On the choice of pressure for a specified mean nearest-neighbour distance in CaTi2GeO6 (Fm-3m)

For CaTi2GeO6 (Fm-3m), the pressure is sought at which the mean nearest-neighbour distance equals 2.0690 Å within a tolerance of 0.0010 Å. The calculations use PBEsol in Quantum ESPRESSO. At settings other than 0, 3, 6 and 9 GPa, no runs could be done.

Starting at 0 GPa, one obtains 2.0797 Å.

The current result is too high, and pressure usually brings the atoms closer together. This fixes the side on which the next setting is chosen. At 3 GPa the calculation gives 2.0694 Å.

This result is close enough to the target of 2.0690 Å, so the search stops here, after two runs in total.